### A crystal of specified maximum zone-centre phonon frequency without LO shift from crystals that contain gallium

Target: a maximum zone-centre phonon frequency without LO shift of 525 cm⁻¹ within 20 cm⁻¹, among 11 crystals that contain gallium. Each candidate is calculated in turn with MACE-MPA-0 in MACE 0.3.16. Earlier calculations give the following values of mean nearest-neighbour distance for the candidates:

\begin{tabular}{lrr}
\hline
candidate & structure & mean nearest-neighbour distance (Å) \\
\hline
TaGaO4 & Pmc2\_1 & 1.97 \\
Ta3Nb3Ga2 & Pmm2 & 2.63 \\
Ga6Sb2P3N & P3m1 & 2.34 \\
Li2GaPd & F-43m & 2.64 \\
Lu3GaO6 & Cm & 2.05 \\
Ga2In3AsN4 & Imm2 & 2.14 \\
EuGaRu2As & I4mm & 2.61 \\
GaInS3 & P6\_3/mmc & 2.47 \\
GaInCu2O4 & C2/m & 1.92 \\
AlGa4As5 & R3m & 2.48 \\
ScGa2InO6 & P-3m1 & 2.00 \\
\hline
\end{tabular}

The choice is guided by earlier results for crystals that contain gallium: where the mean nearest-neighbour distance is larger, the maximum zone-centre phonon frequency without LO shift is mostly lower.

The first candidate is AlGa4As5, with a maximum zone-centre phonon frequency without LO shift of 333 cm⁻¹. Too low. Next is Ga2In3AsN4, whose mean nearest-neighbour distance is smaller at 2.14 Å, giving 556 cm⁻¹. To bring the value down, Ga6Sb2P3N with a larger mean nearest-neighbour distance (2.34 Å) is calculated next: 525 cm⁻¹. The result is within the tolerance, and this crystal is the one sought.